Finding the strain along [001] under uniaxial stress that gives MnGe4Te3Se2 (I4mm) the wanted volume per atom

The question here is what strain along [001] under uniaxial stress brings the volume per atom of MnGe4Te3Se2 (I4mm) to 25.31 Å³, to within 0.03 Å³. Calculations with PBE in VASP answer it. The runs are limited to the following settings: -1, 0, +1 and +2 %.

Starting point 0 %, result 25.10 Å³. The value so far is too low. Since stretching a crystal usually gives it more volume, the next run goes to +1 %, which gives 25.31 Å³. Close enough to the target of 25.31 Å³. Done after two runs.